# Screening sodium-doped crystals by change in volume per atom

Task: find, among 13 sodium-doped crystals, a crystal whose change in volume per atom is 0.724 % (tolerance 0.100 %). Method: PBEsol, program: unnamed code, one candidate per run. Previous calculations provide the distance to the site's neighbours of all candidates. They are collected in the following table.

```
candidate    crystal structure                      defect  mean distance to neighbours (Å)
Ir                         fcc  Na-doped, cell of 27 atoms                            2.720
FeNi3               Cu3Au type  Na-doped, cell of 32 atoms                            2.553
CaO2                      C2/c  Na-doped, cell of 54 atoms                            2.454
ZnTe                  wurtzite  Na-doped, cell of 36 atoms                            2.868
Li7TaO6                     R3  Na-doped, cell of 28 atoms                            2.193
MgCu2O3                   Pmmn  Na-doped, cell of 48 atoms                            2.298
Sc4C3                    I-43d  Na-doped, cell of 28 atoms                            2.432
SiC                     P6_3mc  Na-doped, cell of 32 atoms                            2.229
CuAgHgGeTe4                I-4  Na-doped, cell of 40 atoms                            2.981
Zr2Hf3Sn                  Pmm2  Na-doped, cell of 24 atoms                            3.143
ZrCo2Si2                I4/mmm  Na-doped, cell of 25 atoms                            2.966
ZrO2                    P2_1/c  Na-doped, cell of 24 atoms                            2.341
Mg2InSbN4               Pmn2_1  Na-doped, cell of 64 atoms                            2.298
```

Within sodium-doped crystals, earlier results show that candidates with a larger distance to the site's neighbours mostly have a smaller change in volume per atom. The next candidate is chosen accordingly. The search begins with Na-doped ZnTe, which gives 1.546 %. Too high. Next is a crystal with a larger distance to the site's neighbours, namely Na-doped Zr2Hf3Sn (3.143 Å), which gives −0.032 %. From the last two results, a straight line places the target near a distance to the site's neighbours of 3.011 Å. Nearest among those left: Na-doped CuAgHgGeTe4 (2.981 Å). Result: 0.254 %. To raise the result, Na-doped ZrCo2Si2 is taken next, with a smaller distance to the site's neighbours of 2.966 Å. It gives 0.959 %. The search ends without a match. From the results so far and the rule that guided the search, the wanted crystal should have a distance to the site's neighbours between 2.966 Å and 2.981 Å, but none of the untried candidates falls in that interval. The closest result was that of Na-doped ZrCo2Si2, at 0.959 %.